Search among crystals with the rock-salt structure for a given lattice parameter a

One candidate at a time, PET-OMat-S calculations in UPET give the lattice parameter a of 13 crystals with the rock-salt structure, until one reaches 5.18 Å within 0.04 Å.

Each candidate's mean atomic mass is already available, as listed below.

| candidate | mean atomic mass (u) |
|---|---|
| CuS | 47.80 |
| MgSe | 51.64 |
| AgCl | 71.66 |
| GaAs | 72.32 |
| YSe | 83.94 |
| SiSb | 74.92 |
| InAs | 94.87 |
| GdN | 85.63 |
| MnAs | 64.93 |
| MnS | 43.50 |
| CoSi | 43.51 |
| InC | 63.42 |
| BiSe | 143.98 |

The choice is guided by earlier results for crystals with the rock-salt structure: where the mean atomic mass is higher, the lattice parameter a is mostly larger as well.

The search begins with CoSi, at 4.67 Å. Since the value falls short of the target, SiSb follows, with a higher mean atomic mass (74.92 u) and a result of 5.64 Å. By a straight line through the two latest results, the target lies near a mean atomic mass of 60.02 u. InC, at 63.42 u, is nearest and gives 4.81 Å. A linear estimate from the last two results gives a mean atomic mass of about 68.55 u. The closest remaining candidate, AgCl at 71.66 u, yields 5.60 Å. Linear estimation from the last two results suggests a mean atomic mass near 67.28 u. Among the remaining crystals, MnAs with 64.93 u is closest and gives 5.16 Å. The result meets the target of 5.18 Å within tolerance, and the search ends with this crystal after five runs.